## Search over pressure for a target lattice parameter a in AlBAs2 (R3m)

The aim is to determine the pressure for which AlBAs2 (R3m) attains a lattice parameter a of 3.5683 Å, within a tolerance of 0.0100 Å. The calculations are carried out in UPET with PET-OMat-S. Calculations are available only at the following settings: 0, 5, 10, 15 and 20 GPa.

The first run, at 15 GPa, gives 3.5114 Å.

So far the result is too low. It is known that pressure usually shortens the lattice parameters. The search therefore moves to 5 GPa, which yields 3.6418 Å.

A straight line through the last two runs reaches the target at about 10.6 GPa. The nearest available setting is 10 GPa, which gives 3.5736 Å.

This is close enough to the target of 3.5683 Å to satisfy the tolerance. The search therefore ends, having required three runs.